The task is to find one of 10 crystals of four elements whose band gap is 1.19 eV, within 0.08 eV. The band gap is obtained from calculations with PBEsol in Quantum ESPRESSO, made for a single candidate at a time.

The table below lists the mean atomic mass, already known, for each of the candidates.

```
candidate,mean atomic mass (u)
K4AlCuF8 (C2/m),28.49
GaIn2BP4 (Pm),54.26
RbAu3AsI (P3m1),146.37
In2NiPdSn4 (P-3m1),108.70
Sr2HfRuO6 (C2/m),55.08
BaSnSO6 (F-43m),42.68
OsPbAsP (P3m1),125.83
CaHgAsI (Pmm2),110.62
NaLiB2H8 (Amm2),4.97
ScAlCu2O4 (C2/m),32.88
```

Earlier results for crystals of four elements show that those with a higher mean atomic mass mostly have a smaller band gap. This guides the choice among the candidates.

The search starts with NaLiB2H8, and the result is 6.34 eV.

To bring the result down, a crystal with a higher mean atomic mass is chosen, namely RbAu3AsI at 146.37 u, and it yields 0.16 eV.

Joining the last two results by a straight line suggests a mean atomic mass of about 122.80 u for the target. Among the crystals not yet calculated, OsPbAsP, with 125.83 u, lies nearest, and its result is 0.00 eV.

The result for OsPbAsP departs from the target, against the rule of thumb, which makes clear that the mean atomic mass is not all that counts. The search proceeds nonetheless. Being too low, this points towards a lower mean atomic mass. The candidate CaHgAsI, with a mean atomic mass of 110.62 u, gives 1.14 eV.

With this value inside the tolerance, the crystal in question has been found.